Which pressure gives BaSe (rock salt) the maximum zone-centre phonon frequency without LO shift we want?

I want the maximum zone-centre phonon frequency without LO shift of BaSe (rock salt) to come to 109 cm⁻¹, within 1 cm⁻¹, and I search for the pressure that achieves this with PBEsol calculations in SIESTA. Keep in mind that the calculations cover just 0, 0.5, 1 and 1.5 GPa. Values in between were not computed.

My first run, at 1 GPa, gives 115 cm⁻¹. Since the result is too high and one run shows no direction, I add a run at 0 GPa. It gives 109 cm⁻¹. That is within the tolerance, which ends the search.